Using PBE in GPAW, we vary the thickness of a film with (10-10) faces for ZnS (P6_3mc) until its minimum direct gap comes to 1.818 eV, within 0.008 eV. The set of possible settings is limited to 6.7, 10, 13.3 and 16.7 Å.

Our first run is at 16.7 Å. It yields 1.800 eV.

Since the first run already used a setting at the edge of the range and gave too low a value, only one direction is left. The run with 13.3 Å gives 1.821 eV.

The result lies within the tolerance, and the search is done after two runs.